Among 11 crystals that contain strontium, we look for one whose elastic constant C13 lies within 3.00 GPa of 71.28 GPa. The calculations use MACE 0.3.16 at the MACE-MPA-0 level, one candidate at a time. Each candidate's mean nearest-neighbour distance has already been calculated. The values are summarised in the table below.

```
candidate            mean nearest-neighbour distance (Å)
Sr3VMoO7 (I4mm)                                   2.1193
SrAl2InAs (P3m1)                                  2.7839
SrAs2O6 (P-31m)                                   1.9445
BaSr2Ti3O9 (P-3m1)                                2.1440
Sr3Fe2CuO6 (P4/mmm)                               2.1744
BaSr3Sb2O (I4mm)                                  2.9280
Sr2HfPbO6 (P4/mmm)                                2.2525
SrAl2SnO6 (P-3m1)                                 1.9357
SrCd2As2 (P-3m1)                                  2.8498
SrLi4N2 (I4_1/amd)                                2.0606
SrPtTeO6 (P312)                                   2.0467
```

The search draws on a trend seen in earlier results for crystals that contain strontium, where a larger mean nearest-neighbour distance mostly comes with a lower elastic constant C13.

The calculation for SrAl2SnO6, the first candidate, yields an elastic constant C13 of 139.97 GPa. Since the value is too high, SrAl2InAs is tried next because of its larger mean nearest-neighbour distance of 2.7839 Å. Its result is 27.82 GPa. The result lies below the target. We therefore move to a smaller mean nearest-neighbour distance and try Sr2HfPbO6 (2.2525 Å), which gives 70.54 GPa. This is the crystal the search was looking for, so it ends here.